# Tuning the product of resistivity and mean free path of AlIr (CsCl type) by pressure

At what pressure does AlIr (CsCl type) have a product of resistivity and mean free path of 24.308 ×10⁻¹⁶ Ω m², within 0.010 ×10⁻¹⁶ Ω m²? r2SCAN runs in the unnamed code are used to find out. The available settings are 0, 2, 4, 6 and 8 GPa, and nothing in between can be run.

Run one: 6 GPa, giving 24.148 ×10⁻¹⁶ Ω m².
Below target. A second run at 2 GPa is needed to see the direction, and it gives 24.308 ×10⁻¹⁶ Ω m².
This lies within the tolerance. Done in two runs.